At what biaxial strain in the (0001) plane does the band gap of Sc2AlInO6 (R3) reach 3.745 eV, within 0.010 eV? Calculations with PBE in VASP 6.6.1 answer this. All crystal structures had been relaxed with LDA before these calculations. The available settings are 0, +0.5, +1 and +1.5 %. No others can be computed.

At 0 %, the result is 3.818 eV. The value from the first run is too high. That run used an extreme setting, so every remaining setting lies on one side. We try +0.5 % next and get 3.740 eV. This is within the tolerance. The search ends. The exact value 3.745 eV would fall at roughly +0.468 %, by interpolation between runs.